## The band gap of crystals of four elements: locating a crystal with a wanted value

Among 15 crystals of four elements, the one with a band gap of 1.639 eV is to be found, to within 0.100 eV. The candidates are calculated one at a time in GPAW with TASK. A different method, PBE, had been used to relax the crystal structures before these calculations were made.

The table below gives the known mean atomic mass of all candidates.

\begin{tabular}{lr}
\hline
candidate & mean atomic mass (u) \\
\hline
BaSrTi2O6 (Fm-3m) & 41.7 \\
AlGa2In2N5 (C222\_1) & 46.6 \\
Rb2KCrF6 (Fm-3m) & 37.6 \\
Sc3BiTe4Se2 (Pm) & 101.2 \\
Cs2LiYCl6 (Fm-3m) & 57.4 \\
SrCaSn2O6 (P4/mmm) & 46.1 \\
ZnCdTeSe (R3m) & 96.1 \\
CaZnAsI (Pmm2) & 76.8 \\
BiSb3Te4Se2 (Pm) & 124.3 \\
Sr2ZrTiO6 (I4/m) & 41.0 \\
MgCd2Te2S (Imm2) & 89.4 \\
Ba2TiSnO6 (P4mm) & 53.7 \\
Zr2TiSiO8 (I-4m2) & 32.2 \\
SrIn2SbP (P6\_3mc) & 94.0 \\
HfTiPb2O6 (Amm2) & 73.7 \\
\hline
\end{tabular}

For crystals of four elements, the mean atomic mass and the band gap have mostly moved in opposite directions in earlier results: a higher mean atomic mass went with a smaller band gap. The next candidate is chosen on this basis.

To begin with, the band gap of Sr2ZrTiO6 is calculated. It is 3.506 eV.

The result lies above the target. For this reason CaZnAsI is taken next, as its mean atomic mass is higher (76.8 u). A value of 2.421 eV is obtained.

The next candidate is chosen with a straight line through the last two results, which meets the target at a mean atomic mass of about 102.6 u. This is closest to Sc3BiTe4Se2 (101.2 u), which gives 1.677 eV.

The target of 1.639 eV is met by Sc3BiTe4Se2, for which 1.677 eV is obtained. In total, three runs were needed.